We are looking for a crystal with a minimum optical phonon frequency of 101.31 cm⁻¹, within 3.00 cm⁻¹, among 11 crystals that contain arsenic. The minimum optical phonon frequency of each candidate is calculated with PET-OMat-S in UPET 0.3.1, one by one. From previous calculations, the candidates have these values of bulk modulus:

| candidate | bulk modulus (GPa) |
|---|---|
| GaAs (NiAs type) | 74 |
| CeAg2As2 (P-3m1) | 75 |
| Al2Ga3As2P3 (R3m) | 71 |
| ZrPd7As2 (I4/mmm) | 138 |
| AlIn3SbAs3 (R3m) | 47 |
| CdGeAsN (P3m1) | 66 |
| Ru4AsP (P4mm) | 227 |
| Mg3Cu3As4 (P-43m) | 64 |
| MgHfAs2 (I-42d) | 54 |
| ZnAsS (Pnma) | 42 |
| VMoAs2 (P3m1) | 154 |

The choice is guided by a pattern seen earlier in crystals that contain arsenic. Those whose bulk modulus is higher mostly have a higher minimum optical phonon frequency.

First up is AlIn3SbAs3, and its minimum optical phonon frequency is 31.53 cm⁻¹. The result is below the target, so we turn to a crystal with a higher bulk modulus, namely Ru4AsP (227 GPa), which gives 104.02 cm⁻¹. With this result, the search is over: this is the crystal we wanted, found after two runs.